The task is to find the biaxial strain in the (001) plane at which Zr3GeO8 (I-42m) has a minimum direct gap of 6.135 eV, to within 0.020 eV. I use HSE06@PBE in GPAW for the runs. The crystal structures used here had been relaxed beforehand with PBEsol. Runs are possible at 0, +0.8, +1.6 and +2.4 %, and at no settings outside this list.

Starting at 0 %, I get 6.251 eV.

Because the first run, at the end of the range, gave a value that was too high, I could only move in one direction. I chose +1.6 % and obtained 6.040 eV.

A linear estimate from the last two runs puts the target near +0.88 %, so I run at +0.8 %, the closest setting available. It gives 6.149 eV.

The value is within the tolerance, which completes the search in three runs.

For reference, here are all the runs from this workflow in the order in which they were carried out.

| strain (%) | minimum direct gap (eV) |
|---|---|
| 0 | 6.251 |
| 1.6 | 6.040 |
| 0.8 | 6.149 |